At what biaxial strain in the (111) plane does Si (diamond) have a minimum optical phonon frequency of 519.6 cm⁻¹, within 2.0 cm⁻¹? This is determined by calculation, using PBEsol in ABINIT. Runs are limited to -2, -1, +1 and +2 %, and no intermediate settings are available.

We began at +2 %, which gives 489.9 cm⁻¹. The first result, taken at the end of the range, falls short of the target. That leaves settings on one side only, and -1 % is tried next, giving 514.5 cm⁻¹. Drawing a straight line through the two most recent results puts the target near -1.6 %. At -2 %, the closest available setting, the result is 520.2 cm⁻¹. The value falls within tolerance, which concludes the search after three runs.